This section concerns the biaxial strain in the (0001) plane needed for the in-plane stress of CoNi2Cu2 (R3m) to reach 3.0 GPa, within a tolerance of 0.6 GPa. I ran PBEsol calculations in the unnamed code at successive settings. Calculations can be carried out only at the following settings: -1.5, -0.75, +0.75 and +1.5 %.

The first run, at +1.5 %, gave 5.8 GPa. The value obtained so far was too high. Since more stretching needs more tensile stress, I chose +0.75 % as the next setting, which gave 3.0 GPa. The result agrees with the target within the tolerance, and the search was complete after two runs.